Lattice parameter a of MgGeAs2 (I-42d) as a function of pressure

At which pressure does MgGeAs2 (I-42d) reach a lattice parameter a of 5.9199 Å, within 0.0050 Å? This is determined by calculations with r2SCAN in the unnamed code. The permitted settings are 0, 1.5, 3 and 4.5 GPa. No other values can be requested.

The first run, at 0 GPa, gives 5.9618 Å.

The current value is too high. Since pressure usually shortens the lattice parameters, the next setting is 1.5 GPa, which gives 5.9219 Å. That lies within the tolerance, so no further runs are made.